## Finding the thickness of a hydrogen-capped film with (10-11) faces that sets the electron affinity of Ge (P6_3/mmc)

Goal: find the thickness of a hydrogen-capped film with (10-11) faces that gives Ge (P6_3/mmc) an electron affinity of 3.858 eV, to within 0.010 eV. Each run is a PBE calculation in GPAW. The available settings are 7.8, 10.9, 14 and 17.1 Å. No other settings can be run.

The first run, at 17.1 Å, gives 3.960 eV.

The first run used an end setting and gave a value that was too high. Only settings on one side remain. The next is 10.9 Å, which gives 3.795 eV.

Between 10.9 Å and 17.1 Å the value crosses the target. The next run, at 14 Å, gives 3.861 eV.

The result meets the tolerance. We stop here.